Problem: find a crystal among 9 crystals that contain platinum with a band gap of 1.981 eV, within 0.040 eV. Method: calculate the band gap with HSE06@PBE in GPAW 26.7.0, candidate by candidate. Before these calculations, the structures had been relaxed with r2SCAN+D3(BJ). The mean atomic mass of every candidate is already known and is listed below.

```
candidate   structure  mean atomic mass (u)
Pt2SnS6          C2/m                  77.9
PtSnSe2S2        P3m1                  89.3
HfPtSnS6           Cm                  76.1
HfPtSe2S2          Pm                  99.3
PtSn2S6          C2/m                  69.4
PtSnS4           C2/m                  73.7
Pt2Sn2SeS7         Cm                  77.6
Zr2PtSnS8        C2/m                  62.7
ZrPtSe2S2          Pm                  84.7
```

Earlier results for crystals that contain platinum show that those with a higher mean atomic mass mostly have a smaller band gap. This guides the choice.

For the first candidate, Pt2SnS6, the calculation gives 1.824 eV. Since the value is too low, we choose HfPtSnS6, whose mean atomic mass is lower, at 76.1 u. Its result is 1.976 eV. No further crystals need to be checked, since this one is within the tolerance of the target.